**Which biaxial strain in the (0001) plane sets the density of WSe2 (P6_3/mmc) to a given value**

For WSe2 (P6_3/mmc), I searched for the biaxial strain in the (0001) plane that gives a density of 9.23 g/cm³ within 0.02 g/cm³, using rev-vdW-DF2 in CP2K. The setting can only take the values -2.25, -1.5, -0.75 and 0 %.

A first run at 0 % yields 9.02 g/cm³. The last value is too low, and stretching a crystal usually lowers its density. The next setting is therefore -1.5 %, with a result of 9.23 g/cm³. This meets the target within the tolerance. Total: two runs.